The question is what strain along [001] under uniaxial stress brings the transverse strain of Mg2SiGeO6 (Cc) to 0.5 %, give or take 0.1 %. It is settled by MACE-MPA-0 calculations in MACE. Calculations are limited to -2.4, -1.2, +1.2 and +2.4 %.

The first run, at +1.2 %, gives -0.1 %. The value so far is too low. Since a crystal that is stretched in one direction usually shrinks across it, the next setting is -1.2 %, on the side this points to. It gives 0.2 %.

Drawing a straight line through the last two results puts the target near -3.6 %. At -2.4 %, the nearest available, the value is 0.5 %. The result is within the tolerance. The search is complete after three runs.